We looked for an ionisation energy of 6.394 eV, within 0.090 eV, among 14 films with (11-20) faces. One candidate at a time was calculated with AM05 in SIESTA. Structural relaxation was carried out earlier with a separate method, PBEsol. Earlier calculations provide the band gap for every candidate. These values are given in the following table.

| candidate | crystal structure | film | band gap (eV) |
|---|---|---|---|
| SnGeSiC(11-20) | P3m1 | 3.7 Å | 0.75 |
| Ga3AlN4(11-20) | P3m1 | 7.9 Å | 2.04 |
| AlWN2(11-20) | P3m1 | 5.9 Å | 0.34 |
| ScZn2Te3H(11-20) | P-6m2 | 7.8 Å | 0.78 |
| CdAs2O6(11-20) | P-31m | 4.9 Å | 2.25 |
| CdSnO3(11-20) | R-3 | 8.2 Å | 1.23 |
| K5Br2Cl3(11-20) | R-3m | 4.5 Å | 5.04 |
| NbCuO3(11-20) | R-3c | 10.3 Å | 0.91 |
| AlInP2(11-20) | R3m | 4.0 Å | 2.04 |
| Al2O3(11-20) | R3m | 4.5 Å | 2.87 |
| GaInSbAs(11-20) | P3m1 | 4.3 Å | 1.52 |
| AlAs(11-20) | wurtzite | 10.0 Å | 1.57 |
| InGaZnO4(11-20) | R3m | 5.0 Å | 1.23 |
| GaIn2Sb3(11-20) | P3m1 | 6.8 Å | 0.16 |

The search is guided by a trend seen in earlier results for films with (11-20) faces. In these, a larger band gap is mostly accompanied by a higher ionisation energy.

For the first candidate, Ga3AlN4(11-20), the ionisation energy came out as 5.643 eV. With the result below the target, we turned to Al2O3(11-20), whose band gap of 2.87 eV is larger. It yielded 6.403 eV. It is therefore the crystal that was looked for. The search required two runs.